The task is to find which of 11 films with (10-10) faces has an ionisation energy of 5.3 eV, within 0.1 eV. The ionisation energy is calculated for one candidate at a time with r2SCAN in the unnamed code. The calculations used structures previously relaxed with PBEsol. The band gap of each candidate is known from earlier calculations and is listed below.

```
candidate          crystal structure                     film  band gap (eV)
GaN(10-10)                         –  14 Å, Ga at the surface          2.026
AlGa3In2N6(10-10)               P31m                    4.9 Å          1.085
CdTe(10-10)                   P3_121                    5.2 Å          1.608
Ga4BN5(10-10)                      –   14 Å, B at the surface          2.262
Sn3Te2Se(10-10)                P-3m1                   15.1 Å          0.218
Sn3Te2S(10-10)                 P-3m1                    7.5 Å          0.670
Mg3ZnO4(10-10)                     –  12 Å, Zn at the surface          2.660
CsKRhF6(10-10)                     –  10 Å, Cs at the surface          0.369
RbKRhF6(10-10)                     –  10 Å, Rb at the surface          0.393
WTeO6(10-10)                     R-3                    4.4 Å          1.510
Cs5RbCl6(10-10)                P-3m1                   12.6 Å          4.014
```

Earlier results show that for films with (10-10) faces the ionisation energy is mostly higher when the band gap is larger. The choice of candidates follows this trend.

For the first candidate, CsKRhF6(10-10), the ionisation energy comes out as 4.8 eV. This is below the target, so a crystal with a larger band gap is taken next: Sn3Te2S(10-10), with a band gap of 0.670 eV. It gives 5.1 eV. The last two results, taken on a straight line, reach the target at a band gap of approximately 0.871 eV. The candidate closest to this value is AlGa3In2N6(10-10) (1.085 eV), for which the result is 5.3 eV. This meets the target within the tolerance, and the crystal sought is thus identified.